Finding the biaxial strain in the (0001) plane that gives YZr2Ti (P3m1) its wanted mean nearest-neighbour distance

For YZr2Ti (P3m1), we search for the biaxial strain in the (0001) plane that brings the mean nearest-neighbour distance to 3.0671 Å, within 0.0007 Å. Each run uses PBE in the unnamed code. The available runs use -1.5, -1, -0.5 and 0 %, and nothing lies in between.

We start at −0.5 % and obtain 3.0766 Å.

So far the value is too high. We know that stretching a crystal usually moves its atoms apart. This points to −1 % as the next setting, and it yields 3.0718 Å.

A straight line through the last two runs reaches the target at about −1.49 %. The nearest available setting is −1.5 %, and it gives 3.0671 Å.

With this value inside the tolerance, no further run is needed.